On the biaxial strain in the (111) plane required for a given maximum zone-centre phonon frequency without LO shift of ZnO (zinc blende)

At what biaxial strain in the (111) plane does the maximum zone-centre phonon frequency without LO shift of ZnO (zinc blende) reach 370.92 cm⁻¹, to within 0.90 cm⁻¹? This question is addressed here by calculations with PBE in VASP 6.6.1. The set of settings at which calculations were possible is limited to -1.5, -1, -0.5 and 0 %.

At 0 %, the initial run yields 359.19 cm⁻¹. A value that is too low at an extreme setting leaves only one direction open. Accordingly, −1 % was examined next, and it gave 370.85 cm⁻¹. The target is thus reached within the tolerance, and the search ends here.